Among 11 crystals of space group P4mm that contain nitrogen, the aim is to find one with a formation energy of −0.7241 eV/atom, within 0.0900 eV/atom. The formation energy is calculated with PET-MAD-S 1.6 in UPET, one candidate at a time.

The volume per atom of every candidate is known from earlier calculations. The following table collects these values.

| candidate | volume per atom (Å³) |
|---|---|
| Sc2AlInN4 | 10.962 |
| BaSrZn2N2F2 | 15.154 |
| In3Au3Sb2N2 | 20.708 |
| Nb2Si2CN | 11.589 |
| Zr3Nb3C2N4 | 11.745 |
| In3Au3Bi2N2 | 21.393 |
| Ba2VSbN4 | 16.757 |
| Zr2Nb2CN | 15.235 |
| In3Au3As2N2 | 19.753 |
| ZrHfN2 | 11.897 |
| In3Au3P2N2 | 19.321 |

In crystals of space group P4mm that contain nitrogen, the formation energy has mostly increased with the volume per atom in earlier results. The search relies on this tendency when choosing candidates. For the first candidate, In3Au3Sb2N2, the formation energy is 0.4784 eV/atom. The value exceeds the target, so the search moves to a smaller volume per atom. The next candidate, Zr2Nb2CN, has 15.235 Å³. It yields −0.7323 eV/atom. This crystal meets the target of −0.7241 eV/atom within the tolerance. Two runs were needed in total.